## Screening crystals of space group C2/m by Debye temperature

Goal: a Debye temperature of 287 K, within 6 K, among 10 crystals of space group C2/m. Method: MACE-MPA-0 in MACE, applied to one candidate after another. Previous calculations already give one property for each candidate. That property is the volume per atom. The table shows it.

| candidate | volume per atom (Å³) |
|---|---|
| Al3CoNiPt | 12.8 |
| La2YCu3O6 | 17.5 |
| FeCo3 | 11.2 |
| TaNb4N5 | 11.1 |
| BaSrCuO3 | 16.2 |
| Hf2In2O7 | 15.6 |
| ZrSiSn2O8 | 11.5 |
| FeAu3 | 16.8 |
| Ca4CSI2 | 26.8 |
| CaMgSe2 | 28.5 |

Among crystals of space group C2/m, a larger volume per atom mostly goes with a lower Debye temperature. Earlier results show this. It guides which candidate to try next.

First candidate: TaNb4N5, with a Debye temperature of 391 K. The last result is too high. So the next candidate has a larger volume per atom: BaSrCuO3, at 16.2 Å³. It gives 373 K. Above the target, so we move to a larger volume per atom. La2YCu3O6 (17.5 Å³) yields 329 K. Too high. The next choice is Ca4CSI2, whose volume per atom is larger, at 26.8 Å³. Its result is 287 K. This crystal is the one sought. The search took four runs.